We want to find the thickness of a film with (11-20) faces at which MgZnCdO3 (P3m1) has a surface energy of 0.843 J/m², to within 0.003 J/m². The calculations use MACE-MPA-0 in MACE. Calculations can be done at 5, 6.7, 8.4 and 10.1 Å and at no other settings.

We start at 10.1 Å and get 0.815 J/m². We started at the edge of the range and landed too low. From here the search can only go one way, so we try 8.4 Å. This gives 0.834 J/m². Closer, but short of the target, so the next run is at 6.7 Å, a bit further. Result: 0.842 J/m². That meets the target, so we stop after three runs.